Finding a suitable formation energy among crystals that contain lead

This example searches 16 crystals that contain lead for a formation energy of −2.480 eV/atom, within 0.100 eV/atom. Using GPAW 26.7.0 with PBE, we calculate the candidates one by one.

Each candidate's volume per atom has been calculated before, and the values are summarised below.

| candidate | structure | volume per atom (Å³) |
|---|---|---|
| Si3Ge2PbC2 | Pm | 17.512 |
| Pb2BrN | R-3m | 24.303 |
| Mg4SnPbP4 | I-42m | 21.853 |
| Zn2GePbO6 | R3 | 11.355 |
| GaPb6Bi | R-3m | 30.543 |
| Sc2ZnPb | P4/mmm | 21.526 |
| CdPbTe2 | R-3m | 31.682 |
| HfAl2PbO6 | P4/mmm | 10.466 |
| ZrTiPb2O6 | Imm2 | 13.872 |
| Ru3PbO8 | Cmmm | 11.648 |
| Sc2HfPbO6 | P4/mmm | 12.830 |
| TiPbTeO2 | P4/mmm | 18.920 |
| K3NaPb8 | P3m1 | 35.542 |
| Cs4SnPbSe6 | Cm | 43.498 |
| BaSrSnPbO6 | I-4 | 14.955 |
| HgPb2Se3 | Immm | 28.118 |

For crystals that contain lead, a larger volume per atom has mostly gone together with a higher formation energy in earlier results. We use this to decide which candidate to try.

1. For the first candidate, Zn2GePbO6, the formation energy is −1.246 eV/atom.
2. This is above the target. A smaller volume per atom should help. HfAl2PbO6 has a volume per atom of 10.466 Å³, and its result is −2.421 eV/atom.

For HfAl2PbO6 we obtain −2.421 eV/atom, which meets the target. In total the search needed two runs.